Searching crystals that contain cadmium for a target maximum atomic spin moment

Which of 9 crystals that contain cadmium has a maximum atomic spin moment of 6.48 μB, within 0.30 μB? Each candidate is calculated in turn. The calculations use PBE+U in VASP.

The table below shows the volume per atom for each candidate. These values come from earlier calculations.

```
candidate    structure  volume per atom (Å³)
CdNi11O16        P-4m2                  10.4
Mn4CdCo3O12       Im-3                  10.2
CrCdGeO5          C2/c                  12.2
TiCdFe2O6           R3                  11.2
GaCdCoO4          Pnma                  10.2
Eu2CdAu2        P4/mbm                  27.9
Mn3Cd3B4O12         R3                  12.8
Ba2EuCd3O6      P6_322                  20.7
V2CdPb2O8       P2_1/m                  16.8
```

Earlier results cover crystals that contain cadmium. In them, a larger maximum atomic spin moment usually accompanies a larger volume per atom. That trend guides which candidate comes next.

The opening candidate is CrCdGeO5, with a result of 2.23 μB.

That is too low. The next candidate has a larger volume per atom. It is Ba2EuCd3O6, with a volume per atom of 20.7 Å³. It gives 6.67 μB.

The match is found. The search ends here, after two runs.